# Screening crystals of three elements for a target Young's modulus

To find a Young's modulus of 68.05 GPa within 4.00 GPa among 11 crystals of three elements, candidates are calculated one at a time with PBEsol in SIESTA.

Earlier calculations give the following values of mean nearest-neighbour distance for the candidates.

| candidate | structure | mean nearest-neighbour distance (Å) |
|---|---|---|
| Ca3SnSe4 | Pm-3m | 2.958 |
| Ca3GeO | Pm-3m | 2.535 |
| NiAuSn8 | C222 | 2.732 |
| TiSiC2 | R3m | 1.938 |
| YPtSb | half-Heusler | 2.829 |
| AlGa2As3 | Imm2 | 2.469 |
| MnAuSb | I-4m2 | 2.755 |
| SrNiF6 | R-3m | 1.892 |
| PdCu3N | Pm-3m | 2.072 |
| Al2PN | P-4m2 | 2.068 |
| HfSnS4 | Imma | 2.549 |

Since earlier results for crystals of three elements show that a larger mean nearest-neighbour distance mostly goes with a lower Young's modulus, the choice follows this trend. The first candidate, TiSiC2, gives 168.17 GPa. A larger mean nearest-neighbour distance should lower the result, so MnAuSb (2.755 Å) is calculated next, giving 59.27 GPa. From the last two results, a straight line suggests a mean nearest-neighbour distance of about 2.689 Å. NiAuSn8, with 2.732 Å, is nearest among the rest and gives 68.54 GPa. This is the crystal sought, and the search ends.